Here the aim was a maximum zone-centre phonon frequency without LO shift of 861.71 cm⁻¹, within 40.00 cm⁻¹, among 15 crystals of space group Cmcm. Each candidate was calculated in turn at the r2SCAN level in the unnamed code. The mean atomic mass of each candidate is already known and listed below.

| candidate | mean atomic mass (u) |
|---|---|
| LiH2ClO | 12.08 |
| Ti3N2O3 | 27.45 |
| MgGeO3 | 28.99 |
| Na2WO4 | 41.97 |
| BaMgSO | 52.42 |
| BaAsF | 77.08 |
| CaSO4 | 22.69 |
| ZrCu2 | 72.77 |
| VSi2 | 35.70 |
| BaSe3 | 93.56 |
| NbSi2 | 49.69 |
| InCl | 75.13 |
| TaB | 95.88 |
| Na2MoO4 | 29.42 |
| Au2PbP2 | 132.62 |

Among crystals of space group Cmcm, a higher mean atomic mass has mostly gone with a lower maximum zone-centre phonon frequency without LO shift in earlier results. The search was guided by this relation.

For NbSi2, the first candidate, the calculated maximum zone-centre phonon frequency without LO shift is 449.14 cm⁻¹.

Being too low, the value calls for a lower mean atomic mass. For Na2MoO4, with 29.42 u, the result is 926.94 cm⁻¹.

Next, VSi2 was chosen for its higher mean atomic mass of 35.70 u, since the previous value was too high. It yields 463.81 cm⁻¹.

With the results in hand and the search rule applied, the wanted crystal is expected to have a mean atomic mass between 29.42 u and 35.70 u. Among the candidates not yet tried, none lies in that range, and the search therefore ends here. The closest value was found for Na2MoO4, namely 926.94 cm⁻¹.